For PdPt2Sn6 (P-3m1), the thickness of a film with (10-10) faces is sought at which the work function equals 4.451 eV to within 0.003 eV. Each run uses PBEsol in GPAW. The available settings are limited to 3.9, 7.9, 11.8 and 15.7 Å.

At 15.7 Å, the first run yields 4.435 eV. The value from the first run, at the end of the range, is too low. The search therefore continues on the one remaining side with 11.8 Å, which yields 4.444 eV. The last step went in the right direction but not far enough, so the next run is at 3.9 Å. It gives 4.534 eV. The target lies between the results at 3.9 Å and 11.8 Å, so the next run is at 7.9 Å, between the two. It gives 4.451 eV. The result lies within the tolerance, so the search stops here.